For HfO2 (P4_2/nmc), the thickness of a film with (100) faces is sought that brings the ionisation energy to 6.059 eV, within 0.020 eV, using PBE calculations in GPAW 26.7.0. The crystal structures were relaxed beforehand with PBEsol. Only the settings 3.6, 7.1, 10.7 and 14.2 Å can be computed.

Starting at 14.2 Å, the value is 5.636 eV. An extreme setting was tried first and returned a value below the target. The search continues on the one side left, with 7.1 Å, which gives 5.737 eV. That moved toward the target but fell short, so the search continues to 3.6 Å, which gives 6.048 eV. The result lies close enough to 6.059 eV, within the tolerance, and the search is complete.

The table gives every run from this text, in order of execution.

\begin{tabular}{lr}
\hline
thickness (Å) & ionisation energy (eV) \\
\hline
14.2 & 5.636 \\
7.1 & 5.737 \\
3.6 & 6.048 \\
\hline
\end{tabular}